We look for a crystal among 10 crystals of space group P4/mmm whose density of states near the Fermi level is 0.436 states/eV per atom, to within 0.008 states/eV per atom. Each candidate is calculated in turn, using SCAN in VASP. The atomic positions and cell shapes were taken from a prior r2SCAN relaxation. Each candidate's mean atomic mass is already known. The table below shows these values.

```
candidate,mean atomic mass (u)
Ba2TiVO6,47
Sr2ZrNbO6,46
Sr2TiVO6,37
Ca2TiVO6,27
Sr2TiNbO6,41
NaLaPb2O6,67
Mg3Ag2P2Se,54
PtGeTeSe,119
Ta2NbVC4,69
TiAlBi2O6,59
```

Within crystals of space group P4/mmm, the mean atomic masses and densities of states near the Fermi level from earlier results mostly rise together. A higher mean atomic mass thus points to a higher density of states near the Fermi level. This guides which candidate is tried next.

First, Mg3Ag2P2Se is calculated. The result is 0.373 states/eV per atom.

Too low, so we move to a higher mean atomic mass. The candidate is Ta2NbVC4, at 69 u. The calculation yields 0.439 states/eV per atom.

This crystal meets the requirement. The search ends after two runs.